We search for the biaxial strain in the (001) plane that sets the volume per atom of Hg3Bi2S2Cl8 (C2/m) to 26.539 Å³ within 0.040 Å³. Each run uses PBE+D3(BJ) in ABINIT. Calculations are available only at -3, -2, -1 and 0 %.

We begin with 0 %, which gives 26.773 Å³. The result to date is too high. The next step follows from the fact that stretching a crystal usually gives it more volume. Setting −2 % gives 26.269 Å³. The last two runs define a straight line. This line meets the target at about −0.9 %. We use −1 %, the nearest available setting, and obtain 26.523 Å³. The target, 26.539 Å³, is thus met within the tolerance. In total the search took three runs.

The following table records each run in the sequence in which it was carried out.

```json
[
  {"strain (%)": 0, "volume per atom (Å³)": 26.773},
  {"strain (%)": -2, "volume per atom (Å³)": 26.269},
  {"strain (%)": -1, "volume per atom (Å³)": 26.523}
]
```